Finding the thickness of a film with (100) faces at which Zr3Ti2N5 (C2/m) reaches a target surface energy

At what thickness of a film with (100) faces does Zr3Ti2N5 (C2/m) reach a surface energy of 1.64 J/m², within 0.01 J/m²? Calculations with SevenNet-0 in SevenNet can answer that, as follows. Runs can be set up at 3.5, 7.1, 10.6 and 14.2 Å, but not at any setting other than these.

At 3.5 Å the result is 1.73 J/m².

At an end of the range, the first value was too high. There is nothing further out to try, so the search steps inward to 10.6 Å, where the value is 1.64 J/m².

That counts as a match for the target, and the search is finished after two runs.